At which pressure does the volume per atom of Mn3Sn (P6_3/mmc) reach 13.393 Å³, within 0.040 Å³? We answer this with MACE-MPA-0 calculations in MACE. The workflow accepts only 0, 2, 4 and 6 GPa as settings, so the answer has to come from this list.

We start at 6 GPa and get 13.203 Å³. With the value too low, we turn to 4 GPa, because pressure lowers the volume per atom. This run gives 13.398 Å³. With this result inside the tolerance, the search is complete. Between the runs, an interpolation puts exactly 13.393 Å³ at about 4.05 GPa.